The aim is to find the pressure at which the lattice parameter a of Gd2WSiO8 (I-4) reaches 5.0910 Å, within 0.0040 Å. Calculations with SevenNet-0+D3(BJ) in SevenNet 0.13.0 are used to answer this. Only the settings 0, 2, 4 and 8 GPa were available for the runs.

Starting from 0 GPa, the first result is 5.1108 Å. At this point the result is too high. It is known that pressure usually shortens the lattice parameters. This points the search toward 4 GPa, where the value is 5.0719 Å. According to a straight line through the previous two runs, the target lies at about 2.0 GPa. At 2 GPa, the setting closest to this, the calculation gives 5.0907 Å. This is within the tolerance of the target, so the search ends here.

The runs discussed above are summarized below, listed in the sequence in which they were made.

<table>
<tr><th>pressure (GPa)</th><th>a (Å)</th></tr>
<tr><td>0</td><td>5.1108</td></tr>
<tr><td>4</td><td>5.0719</td></tr>
<tr><td>2</td><td>5.0907</td></tr>
</table>